The strain along [010] under uniaxial stress is sought at which the band gap of W3MoSe8 (Pmm2) comes to 1.038 eV (tolerance 0.009 eV). Method: PBE in SIESTA 5.4.2. The geometries come from an earlier relaxation with PBE+D3(BJ). Only the settings 0, +1.2, +2.4 and +3.6 % are available for runs.

The run at 0 % comes out at 0.852 eV. With the extreme setting the value is too low, which leaves settings on one side only. +2.4 % comes next and gives 0.976 eV. A linear estimate puts the target at about +3.6 %, so +3.6 % is next and gives 1.036 eV. This matches 1.038 eV within the tolerance. The search ends after three runs.